We determine the thickness of a film with (11-20) faces at which the band gap of GaAgO2 (P3m1) reaches 1.154 eV to within 0.040 eV, using PBEsol calculations performed with VASP. The available runs are restricted to settings of 4.7, 6.3, 7.8 and 9.4 Å.

A first calculation is made at 9.4 Å, giving 0.277 eV.

A result that is too low at the outermost setting leaves only one direction open. The subsequent run therefore used 7.8 Å, for which the value was 0.814 eV.

Moving further in the same direction, a run at 6.3 Å is performed, giving 0.833 eV.

The result approached the target without attaining it, and the next setting, 4.7 Å, lies further on. It returns 1.126 eV.

This falls within the tolerance, and the search is accordingly concluded.